To find a crystal with a longitudinal speed of sound of 5.2 km/s, within 0.1 km/s, among 13 crystals that contain phosphorus, the candidates are calculated successively with WC in GPAW.

Known values of the mean atomic mass for all candidates are collected in the table below.

\begin{tabular}{lr}
\hline
candidate & mean atomic mass (u) \\
\hline
NbP (I4\_1md) & 61.9 \\
Al3AsP2 (I-4m2) & 36.3 \\
Al3As2P (P3m1) & 43.6 \\
In2AsP (P-4m2) & 83.9 \\
Al3P2N (P3m1) & 26.2 \\
CuSnPF (P4/mmm) & 58.1 \\
InP (zinc blende) & 72.9 \\
AlP (rock salt) & 29.0 \\
BP (wurtzite) & 20.9 \\
ScNiP (half-Heusler) & 44.9 \\
ZrCoP (half-Heusler) & 60.4 \\
ScPdP (half-Heusler) & 60.8 \\
GaBP2 (P-4m2) & 35.6 \\
\hline
\end{tabular}

Earlier results for crystals that contain phosphorus show that those with a higher mean atomic mass mostly have a lower longitudinal speed of sound, and this guides the choice of candidates.

The first calculation, for GaBP2, gives a longitudinal speed of sound of 7.7 km/s. This result is too high, so a crystal with a higher mean atomic mass is taken next: NbP, with a mean atomic mass of 61.9 u. It gives 7.3 km/s. Since the value exceeds the target, the next candidate should have a higher mean atomic mass. The choice falls on In2AsP (83.9 u), which gives 4.4 km/s. Drawing a straight line through the two most recent results, the target corresponds to a mean atomic mass of approximately 77.8 u. The closest remaining candidate is InP, at 72.9 u, which gives 4.8 km/s. On the basis of the results obtained so far and the criterion that guided the search, the desired crystal would be expected to have a mean atomic mass between 61.9 u and 72.9 u. None of the remaining candidates falls within this interval, and the search therefore ends without a match. The closest result was that of InP, at 4.8 km/s.